Which strain along [001] under uniaxial stress gives Nb5Co4W (P4/mmm) a density of 10.13 g/cm³, within 0.01 g/cm³? Calculations with HSE06 in the unnamed code settle this. The workflow accepts only -0.75, 0, +0.75 and +1.5 % as settings, so the answer has to come from this list.

We start at 0 % and get 10.17 g/cm³. The current value is too high. Physics tells us that stretching a crystal usually lowers its density. On that basis we pick +1.5 % next and get 10.09 g/cm³. The linear estimate from the last two runs points to about +0.75 %, so we run the nearest setting, +0.75 %, and get 10.13 g/cm³. That is close enough to the target of 10.13 g/cm³, and the search ends.